## Si5Ge (Imm2): adjusting pressure to reach a wanted lattice parameter c

The question is at which pressure the lattice parameter c of Si5Ge (Imm2) reaches 5.33 Å, to within 0.01 Å. We answer it by calculation with Tersoff in LAMMPS. We should keep in mind that runs can only be made at the following settings: 0, 2, 4, 6 and 8 GPa.

We begin at 0 GPa and obtain 5.46 Å. The value so far is too high. Since pressure usually shortens the lattice parameters, the next setting should lie on the side this indicates, and so we take 4 GPa, which gives 5.39 Å.

If we draw a straight line through the last two points, it meets the target near 7.4 GPa. We take 8 GPa, the closest setting we have, and obtain 5.33 Å. That meets the tolerance, and we can stop after three runs.